We determine the biaxial strain in its plane at which the minimum direct gap of BiSbTe2Se (single layer) reaches 1.38 eV within 0.01 eV, using HSE06 calculations in VASP. The calculations used structures relaxed at the PBEsol level. Calculations are available only at the following settings: 0, +1, +2 and +4 %.

Starting at 0 %, the calculation returns 1.44 eV.

With the first result, obtained at the end of the range, exceeding the target, the remaining candidates all lie on one side. +1 % follows and yields 1.40 eV.

Proceeding in the same direction to +4 % gives 1.31 eV.

From a straight line through the last two runs, the target lies at about +1.7 %. The run at +2 %, the closest available setting, gives 1.37 eV.

The target is met at +2 % with 1.37 eV, after four runs in total.